There are 12 crystals of three elements to choose from. The aim is a formation energy of -1.506 eV/atom, within 0.080 eV/atom. Candidates are calculated one after the other with SevenNet-l3i5+D3(BJ) in SevenNet. The table below gives the mean nearest-neighbour distance for each candidate. These values come from earlier calculations.

| candidate | structure | mean nearest-neighbour distance (Å) |
|---|---|---|
| SrTiO3 | Amm2 | 2.0825 |
| Zn4CdSe5 | R3m | 2.4698 |
| Zr3HfS8 | P-4m2 | 2.5602 |
| Al4As3P | P3m1 | 2.4100 |
| Sc2CO5 | Imm2 | 1.6446 |
| Na2SnO2 | P2_12_12_1 | 2.1585 |
| Al3InO6 | R3 | 1.9001 |
| LiHO | P4/nmm | 1.3008 |
| HfZnO3 | C2/m | 1.9737 |
| Si3GeO8 | C2 | 1.6387 |
| GaInO3 | Cm | 1.9681 |
| HfTi3Se8 | P1 | 2.5356 |

We use a rule from earlier results for crystals of three elements. In these crystals, the formation energy mostly rises with the mean nearest-neighbour distance. So a larger mean nearest-neighbour distance points to a higher formation energy. The first candidate is Sc2CO5. Its formation energy comes out at -2.489 eV/atom. This is below the target. A larger mean nearest-neighbour distance should help. SrTiO3 has a mean nearest-neighbour distance of 2.0825 Å, and its result is -3.238 eV/atom. The result for SrTiO3 moved away from the target. This goes against the rule of thumb. So the mean nearest-neighbour distance is not all that counts. The search goes on. Since the result is too low, the next candidate has a larger mean nearest-neighbour distance. It is Zr3HfS8, whose mean nearest-neighbour distance is 2.5602 Å. The calculation gives -1.480 eV/atom. This crystal meets the target within the tolerance. No further candidates are needed.